**MgGeO3 (C2/m): finding the thickness of a film with (001) faces that gives the wanted mean nearest-neighbour distance**

Target: a mean nearest-neighbour distance of 1.7455 Å for MgGeO3 (C2/m), within 0.0010 Å. To get there, the thickness of a film with (001) faces is changed and each run is calculated in LAMMPS with rigid-ion Morse. We can set up runs at 5.7, 11.5, 17.2 and 22.9 Å and at no other setting.

The first setting tried is 11.5 Å, which gives 1.7600 Å. Too high so far, and one run does not show which way to go. A second run at 5.7 Å gives 1.7459 Å. Close enough to 1.7455 Å. Stopped after two runs.